### Search among crystals that contain gallium for a crystal with a prescribed band gap

Among 11 crystals that contain gallium, we searched for one with a band gap of 3.15 eV, within 0.10 eV, calculating one candidate at a time with GPAW at the r2SCAN level. Prior to these calculations, all structures were relaxed with PBE. The previously known mean atomic masses of the candidates are collected in the following table.

```
candidate            mean atomic mass (u)
Ga2Fe3Mo3C2 (P-4m2)                 61.89
ScGaIn2O6 (P-6m2)                   44.03
GaIn3N4 (Pm)                        58.78
Ga3InSb4 (Pm)                      101.38
AlGaCu2O4 (P2/m)                    35.97
GaAlN2 (P-4m2)                      31.18
Al3Ga2As2P3 (Cm)                    46.32
YGa2InO6 (R3)                       43.92
Al2Ga4Bi3P3 (P-4m2)                 87.73
Hf2AlGa (Cmmm)                     113.42
TiGa5Co (P4/mmm)                    65.06
```

The choice among the candidates is guided by earlier results for crystals that contain gallium, in which a higher mean atomic mass mostly came with a smaller band gap. We began with GaIn3N4, whose band gap comes out as 0.22 eV. As the result is too low, AlGaCu2O4 was taken next because of its lower mean atomic mass, 35.97 u, and it gives 1.58 eV. The value lies below the target, and the next candidate, GaAlN2, has a lower mean atomic mass of 31.18 u. It yields 3.28 eV. The search therefore concludes without finding a suitable crystal. According to the guiding rule and the values obtained so far, the mean atomic mass of the wanted crystal should lie between 31.18 u and 35.97 u, but every untried candidate lies outside this window. The nearest value, 3.28 eV, was found for GaAlN2.